Target surface energy within films with (11-20) faces

Candidates are calculated one after another until one has a surface energy of 1.763 J/m², within 0.060 J/m². The pool holds 13 films with (11-20) faces. The method is PBE in VASP 6.6.1.

The following table shows the mean nearest-neighbour distance for each candidate. The values come from earlier calculations.

| candidate | crystal structure | film | mean nearest-neighbour distance (Å) |
|---|---|---|---|
| AlAuO2(11-20) | P6_3/mmc | 7.3 Å | 1.9087 |
| AlIn4As5(11-20) | R3m | 8.6 Å | 2.6007 |
| Bi(11-20) | R-3m | 13.7 Å | 3.0576 |
| Al3Ga2Sb4As(11-20) | R3m | 4.3 Å | 2.5790 |
| ZnSnBi2(11-20) | R3m | 4.7 Å | 2.7939 |
| ZnTe(11-20) | wurtzite | 8.7 Å | 2.6199 |
| TiSiC2(11-20) | P6_3mc | 8.0 Å | 1.8883 |
| AlGaInN3(11-20) | P3m1 | 8.2 Å | 1.9265 |
| VNiF(11-20) | R3m | 3.9 Å | 2.1257 |
| ScAlN2(11-20) | R3m | 9.8 Å | 1.9245 |
| CdMoSnO6(11-20) | P312 | 8.0 Å | 1.9269 |
| HfMoN2(11-20) | P-6m2 | 7.5 Å | 2.1067 |
| ZrHfN2(11-20) | P-6m2 | 9.5 Å | 2.1846 |

The choice of candidate follows a rule for films with (11-20) faces. In earlier results, a larger mean nearest-neighbour distance mostly came with a lower surface energy.

First, AlAuO2(11-20) is calculated. It gives 1.170 J/m².

The result falls short. Next comes TiSiC2(11-20), with a smaller mean nearest-neighbour distance of 1.8883 Å. The calculation gives 1.770 J/m².

This crystal is the one that was looked for.